At which pressure does the band gap of CS2 (Cmce) come to 2.82 eV, to within 0.07 eV? Calculations with HSE06+D3 in VASP are used to answer this. Calculations are available only at the following settings: 0, 1.5, 3 and 6 GPa.

The initial setting is 0 GPa, and the corresponding result is 4.25 eV. At the extreme setting used first, the value was too high. This leaves only the settings on one side to be tried. The run at 3 GPa gives 3.40 eV. A linear estimate based on the last two results places the target near 5.0 GPa. The closest setting that can be used is 6 GPa, and it yields 2.86 eV. The result is within the tolerance, so no further run is needed. In total, three runs were made.